The task was to identify which of 9 crystals that contain bromine has an effective hole mass of 1.44 mₑ within 0.05 mₑ. The effective hole mass was computed successively for individual candidates with PBE in VASP. As a starting point, the table below lists the minimum direct gap of each candidate as obtained in earlier calculations.

```
candidate            minimum direct gap (eV)
Cs2Sn2I3Br3 (Pmmm)                      0.42
Cs4RbI3Br2 (P4/mmm)                     3.69
Mg4PTe2Br (Pmm2)                        1.33
Cu2BrCl (P3m1)                          0.45
Pb2Br2O (Cmmm)                          1.64
KBr (rock salt)                         4.31
CsSnIBrCl (P4/mmm)                      0.44
Cs4I3Br (Im-3m)                         3.74
Na2AuBr2Cl (P3m1)                       1.20
```

Among crystals that contain bromine, a larger minimum direct gap has mostly been found together with a larger effective hole mass in earlier results, and the selection of candidates was guided accordingly.

1. The calculation for Cu2BrCl, taken first, gives 0.67 mₑ.
2. As the result falls short of the target, we turned to a crystal with a larger minimum direct gap, namely Cs4RbI3Br2 (3.69 eV), which yields 1.29 mₑ.
3. To raise the result, we selected a crystal with a larger minimum direct gap: KBr, at 4.31 eV. Its calculation yields 1.44 mₑ.

This agrees with the target of 1.44 mₑ within the tolerance, so this crystal is the one sought, identified after three runs.